**Which of the crystals that contain indium has the density we want**

I used MACE-MPA-0 in MACE to find which of 11 crystals that contain indium reaches a density of 9.150 g/cm³. The tolerance was 0.300 g/cm³, and each run covered one candidate. For all candidates, the mean atomic mass is known beforehand:

```
candidate	structure	mean atomic mass (u)
InAgS2	I4/mcm	72
Mg12In2CdAg	I4/mmm	46
Ga3In3As2P4	Cm	69
InMo	CsCl type	105
InCoAgAu	F-43m	120
In4BiSbP2	R3m	106
InFeCo2	Heusler	72
GaInAsP	I-4m2	73
Hf2InC	P6_3/mmc	121
In3AsP2	Cm	80
ZnIn2Se4	spinel	87
```

I went by a trend seen in earlier results for crystals that contain indium. Those with a higher mean atomic mass mostly have a higher density.

The first candidate is InCoAgAu. Its density comes out as 11.717 g/cm³. That is too high. So the next candidate has a lower mean atomic mass: InMo, at 105 u. It gives 9.379 g/cm³. So this is the crystal that meets 9.150 g/cm³.